This example shows how to search for the biaxial strain in the (10-10) plane that brings the in-plane stress of TiWC (P3m1) to -4.9 GPa, within 0.9 GPa. Each run is a PBEsol calculation in VASP. Only the following settings are available for the runs: -2, -1, +1 and +2 %.

At -2 %, the first run comes out at -10.1 GPa.

With the value currently too low, we can use the fact that more stretching needs more tensile stress. This points us to -1 %, which gives -4.9 GPa. This is within the tolerance, so the search ends here.